This search aims to find the share of As replaced by P at which Al5GaAs6 (Pmm2) attains a mean nearest-neighbour distance of 2.3768 Å, to within 0.0040 Å, using LDA calculations in CP2K. Only the settings 0, 16.7, 50, 83.3 and 100 % were available for the calculations, and any answer must be drawn from them.

A first calculation at 0 % gives 2.4369 Å. With the first run at a limit of the range and its value too high, the search could move in one direction only. It turned next to 50 %, and the result was 2.3789 Å. The value is therefore acceptable, and the search concludes after two runs in total.